Biaxial strain in the (001) plane as a handle on the density of VAlFe2 (Heusler)

Let's find, for VAlFe2 (Heusler), the biaxial strain in the (001) plane at which the density is 7.245 g/cm³, allowing 0.010 g/cm³ either way. The calculations are done with LDA in CP2K 2026.2. Our options for the calculation are -1, -0.5, 0, +0.5 and +1 %. Any answer has to be one of these.

At +1 %, the first calculation comes out at 7.143 g/cm³. We are too low at this point. The physics helps here: stretching a crystal usually lowers its density. So we move to +0.5 %, and that gives 7.192 g/cm³.

Drawing a straight line through these two points, the target falls at roughly -0.04 %. We go to 0 %, the closest setting we can use, and get 7.242 g/cm³. Here the result is inside the tolerance, and the search is done after three runs.